### Crystals of space group Cc: selection by maximum zone-centre phonon frequency without LO shift

The search covers 11 crystals of space group Cc and seeks a maximum zone-centre phonon frequency without LO shift of 236.1 cm⁻¹, within 20.0 cm⁻¹. Each step is one PBEsol calculation in VASP 6.6.1.

Each candidate's mean atomic mass, known in advance, is given below.

```
candidate  mean atomic mass (u)
SiGeSb2O                     72
Si3GeC2                      30
BaPCl                        68
Al2S3                        30
SiO2                         20
CdPdO3                       53
GaCuTeSe                     85
Al2GaAs3                     58
In2S3                        65
BaPI                         98
TiGeP2O                      40
```

For crystals of space group Cc, a higher mean atomic mass has mostly gone with a lower maximum zone-centre phonon frequency without LO shift in earlier results, and the choice follows this.

Starting with BaPI, the calculation gives 202.5 cm⁻¹. The value falls short of the target, so the choice moves to a lower mean atomic mass. GaCuTeSe (85 u) gives 229.3 cm⁻¹. This is the crystal sought, and the search stops here after two runs.